Finding the pressure that gives LiI (rock salt) a chosen density

PBE calculations in CP2K are used to find the pressure at which the density of LiI (rock salt) equals 4.51 g/cm³ to within 0.03 g/cm³. Runs are available at 0, 1, 2, 3 and 4 GPa and at no other settings.

We begin at 0 GPa and obtain 4.01 g/cm³. The value obtained so far is too low. Since pressure raises the density, the next run uses 2 GPa, which gives 4.36 g/cm³.

From the last two results, a linear estimate places the target at roughly 2.9 GPa. The run at 3 GPa, the nearest available setting, yields 4.50 g/cm³. That is within the tolerance, and the search stops here, after three runs in total.

For reference, the runs are listed below in the order in which they were made.

```
pressure (GPa),density (g/cm³)
0,4.01
2,4.36
3,4.50
```